We searched 10 crystals that contain oxygen for one with a density of states near the Fermi level of 0.129 states/eV per atom, within 0.030 states/eV per atom. Each candidate was calculated in turn with MS-B86bl in VASP.

The known mean atomic mass of every candidate is listed below.

| candidate | structure | mean atomic mass (u) |
|---|---|---|
| Pr2TeO2 | P-3m1 | 88.28 |
| BaPbO3 | cubic perovskite | 78.51 |
| IrO2 | rutile | 74.74 |
| BaRuO3 | cubic perovskite | 57.28 |
| Y6Al2O | Fm-3m | 67.04 |
| RuO2 | rutile | 44.36 |
| Sr2CuO3 | Immm | 47.80 |
| Ba2IrO4 | I4/mmm | 75.84 |
| BaNbO3 | cubic perovskite | 55.65 |
| Ca2CuO3 | Immm | 31.95 |

Earlier results for crystals that contain oxygen show that those with a higher mean atomic mass mostly have a higher density of states near the Fermi level. We used this to guide the choice.

We began with Pr2TeO2, which gives 1.912 states/eV per atom.

The value is too high. The next candidate, Ca2CuO3, has a lower mean atomic mass of 31.95 u and gives 0.118 states/eV per atom.

The result lies within the tolerance. This crystal is the one sought for a target of 0.129 states/eV per atom, found after two runs.